The pressure at which the density of Al2Ga6TeSe7 (P3m1) reaches 5.21 g/cm³, within 0.04 g/cm³, was sought by calculations at the r2SCAN+D3(BJ) level with GPAW 26.7.0. The accessible settings are restricted to 0, 2, 4 and 8 GPa, and no runs are possible at any other value.

Initially, 0 GPa was used, and 4.73 g/cm³ was obtained. A value that is too low has been obtained up to this point. Since pressure raises the density, the setting 4 GPa is selected next, and the result is 5.20 g/cm³. The target of 5.21 g/cm³ is thus met within the tolerance, and the search is ended after two runs.